Finding the pressure that gives TlPbI2Br (P4/mmm) a chosen density

At which pressure does the density of TlPbI2Br (P4/mmm) reach 5.50 g/cm³, within 0.06 g/cm³? We answer this with PBEsol calculations in VASP. The calculations cover only the settings 0, 1.5, 3 and 6 GPa.

The first run, at 3 GPa, gives 6.23 g/cm³.

So far the value is too high. Given that pressure raises the density, the search turns to 0 GPa, where the calculation yields 5.54 g/cm³. This lies within the tolerance, and the search ends after two runs.